The question is which share of S replaced by Se brings the maximum zone-centre vibration frequency of ZnS (wurtzite) to 339 cm⁻¹, within 3 cm⁻¹. Calculations with r2SCAN in the unnamed code answer it. Runs are available only at 0, 16.7, 50, 83.3 and 100 %.

First run, at 16.7 %: 332 cm⁻¹. Below target, direction not yet known. A second run at 50 % yields 316 cm⁻¹. A straight line through the last two runs reaches the target at about 2 %. The nearest available setting, 0 %, gives 340 cm⁻¹. The target is 339 cm⁻¹, and this result is within tolerance. The search ends after three runs.